Search among crystals of space group Pm-3n for a target minimum optical phonon frequency

Which of 13 crystals of space group Pm-3n has a minimum optical phonon frequency of 76 cm⁻¹, within 2 cm⁻¹? The minimum optical phonon frequency is calculated for one candidate at a time with PBEsol in VASP.

From earlier calculations, the bulk modulus values are as follows.

```
candidate  bulk modulus (GPa)
Nb3Ir                     241
Nb3Sb                     188
V3Ge                      202
V3Ir                      261
Zr3Sn                     111
V3Cu                      198
W3Si                      299
V3Sn                      179
Hf3Ge                     125
Ti3Sb                     130
AgMo3                     247
V3Sb                      191
V3Rh                      237
```

Earlier results for crystals of space group Pm-3n show that those with a higher bulk modulus mostly have a higher minimum optical phonon frequency. This guides the choice. The first candidate is W3Si, with a calculated minimum optical phonon frequency of 109 cm⁻¹. To bring the value down, V3Ge is taken next, with a lower bulk modulus of 202 GPa. It gives 126 cm⁻¹. Contrary to the rule of thumb, V3Ge is further from the target than the previous candidate. The bulk modulus is not the only factor. Since the value is above the target, a candidate with a lower bulk modulus follows: Hf3Ge, at 125 GPa. Result: 75 cm⁻¹. This is the crystal that was looked for, after three runs.